## The density of AlP (zinc blende) as a function of the share of P replaced by As

Which share of P replaced by As brings the density of AlP (zinc blende) to 3.5 g/cm³, within 0.1 g/cm³, was established by successive LDA calculations with CP2K. Only the settings 0, 25, 50, 75 and 100 % can be examined, as the runs are restricted to these values.

The value obtained at 0 %, the starting point, is 2.4 g/cm³. With the first run placed at one end of the range of settings and its result too low, the remaining candidates all lay on one side, and the following run, at 25 %, gave 2.8 g/cm³. According to a linear estimate from the last two runs, the target lies near 69 %. At 75 %, the nearest setting available, the calculation yields 3.5 g/cm³. This is close enough to the target of 3.5 g/cm³, and the search ended after three runs.